We searched for the pressure that gave Ta2NbCo9 (P-3m1) a lattice parameter a of 5.0707 Å, within 0.0030 Å. The calculations used PBEsol in VASP 6.6.1. We could run the calculations at 0, 2.5, 5, 7.5 and 10 GPa and at no other settings.

The first run was at 10 GPa. It gave 5.0135 Å.

Pressure usually shortens the lattice parameters. The value so far was too low, so this fixed the side to search. We ran 5 GPa and obtained 5.0411 Å.

A straight line through the last two runs reached the target at about -0.4 GPa. The nearest available setting was 0 GPa. It gave 5.0710 Å.

That fell within the tolerance. No further run was needed.